I wanted to find the pressure at which AlAgTe2 (I-42d) has a lattice parameter c of 11.7765 Å (tolerance 0.0200 Å), so I ran VASP with PBEsol at several settings. Runs are possible only at 0, 1.5, 3 and 4.5 GPa.

At 0 GPa, the first result was 12.1192 Å. The value so far was too high. Since pressure usually shortens the lattice parameters, I knew which side to go to, and the next run at 1.5 GPa gave 11.9945 Å. From a linear estimate based on the last two results, the target should lie near 4.1 GPa. I ran the closest available setting, 4.5 GPa, and got 11.7740 Å. This is close enough to 11.7765 Å, and the search ended with that run.